# Biaxial strain in the (0001) plane needed for the target volume per atom of ZnSiN2 (R3m)

At which biaxial strain in the (0001) plane does the volume per atom of ZnSiN2 (R3m) come to 10.70 Å³, within 0.03 Å³? We answer this with CHGNet 0.3.0 calculations in the chgnet package. The available settings are limited to -3, -2, -1 and 0 %.

The first run, at 0 %, gives 10.80 Å³. So far the result is too high, and stretching a crystal usually gives it more volume. The search therefore moves to −2 %, giving 10.51 Å³. A straight line through the last two runs reaches the target at about −0.7 %. The nearest available setting, −1 %, gives 10.64 Å³. The target of 10.70 Å³ lies between the results for −1 % and 0 %, which are neighbouring settings, but neither result is within tolerance. The closest is −1 %, with 10.64 Å³. A straight line between the two results reaches the target at about −0.6 %.